### Finding the pressure that gives MoC (P6_3/mmc) the wanted lattice parameter a

At which pressure does the lattice parameter a of MoC (P6_3/mmc) reach 2.8680 Å, within 0.0020 Å? We answer this with calculations using PBEsol in the unnamed code. For this question, the runs are limited to 0, 4, 8 and 12 GPa. Other settings cannot be computed here.

At 0 GPa, the first calculation gives 2.8902 Å. Our result is too high, so we need to move the setting. We know that pressure usually shortens the lattice parameters. That points us to 8 GPa, which gives 2.8678 Å. That is close enough to the target of 2.8680 Å, so the search stops here after two runs.